The strain along [001] under uniaxial stress is sought at which the minimum direct gap of Ba3HfTi2O9 (Amm2) comes to 2.52 eV (tolerance 0.02 eV). Method: PBE in VASP. Runs can be made at -1, 0, +1 and +2 % only.

The run at +1 % comes out at 2.61 eV. This is too high. To find the direction, a second run at 0 % gives 2.52 eV. This lies within the tolerance. Done after two runs.